The goal is a crystal with a density of states near the Fermi level of 0.41 states/eV per atom, within 0.03 states/eV per atom, from a pool of 11 films that contain palladium. Calculations with r2SCAN, run in the unnamed plane-wave code, check the candidates one by one.

The following table lists the mean nearest-neighbour distance of the candidates, known from earlier calculations.

```
candidate,crystal structure,film,mean nearest-neighbour distance (Å)
Zr2Ni5Pd5Si5Ge3(100),–,"8 Å, Zr at the surface",2.3749
NiPdSn4(101),P4/mmm,14.6 Å,2.6944
SrPdP(11-20),P6_3/mmc,10.2 Å,2.6066
V4Pd5(001),I4/mmm,5.5 Å,2.5583
Ba2PdO3(100),Immm,9.7 Å,2.1957
Ta2Ni5Pd5Si5Ge3(100),–,"8 Å, Ta at the surface",2.3646
Hf3CoPd2Ge3(010),Amm2,11.8 Å,2.5722
AgPd3(100),I4/mmm,5.8 Å,2.7478
Co2PdSi6(10-10),P-3m1,6.5 Å,2.2809
Ni2Pd4Si3(010),Amm2,10.6 Å,2.3405
Ag2Pd7(10-10),P-31m,8.3 Å,2.6979
```

Earlier results for films that contain palladium show that those with a larger mean nearest-neighbour distance mostly have a higher density of states near the Fermi level. This guides the choice of the next candidate. For Hf3CoPd2Ge3(010), the first candidate, the result is 0.46 states/eV per atom. That is too high, so the next candidate should have a smaller mean nearest-neighbour distance: V4Pd5(001), at 2.5583 Å. It gives 1.12 states/eV per atom. The result for V4Pd5(001) moved away from the target, against the rule of thumb, so mean nearest-neighbour distance is not all that counts. The search continues. Since the result is too high, the search turns to Ba2PdO3(100), whose mean nearest-neighbour distance is smaller at 2.1957 Å. Its result is 0.26 states/eV per atom. If the last two results are joined by a straight line, the target falls at a mean nearest-neighbour distance of roughly 2.2589 Å. Of the remaining crystals, Co2PdSi6(10-10) (2.2809 Å) is nearest, and it yields 0.43 states/eV per atom. That matches the target of 0.41 states/eV per atom within the tolerance, so the search ends with this crystal.